Aim: find the pressure at which ScVSi2 (Pmma) has a volume per atom of 14.37 Å³, within 0.04 Å³. The runs use PBE in Quantum ESPRESSO 7.5. Runs can only be done at 0, 2.5, 5 and 7.5 GPa. Nothing in between is available.

The first run, at 0 GPa, gives 15.25 Å³.

2.5 GPa was chosen next because pressure lowers the volume per atom and the last value was too high. It comes out at 14.93 Å³.

A straight line through the last two runs reaches the target at about 6.9 GPa. The nearest setting available is 7.5 GPa, which gives 14.39 Å³.

Inside the tolerance, so no further runs are needed. Three runs in all.